Tuning the lattice parameter b of Al2GaAs2P (Cm) by varying the share of P replaced by Te

Using the unnamed code with PBEsol, we search for the share of P replaced by Te at which the lattice parameter b of Al2GaAs2P (Cm) equals 3.987 Å within 0.003 Å. The set of available settings is limited to 0, 11.11, 16.67 and 25 %.

Starting at 11.11 %, we obtain 3.979 Å. The value is too low. A second run, at 16.67 %, is needed to see which direction helps, and it gives 3.987 Å. This result is close enough to the target, so no further runs are needed.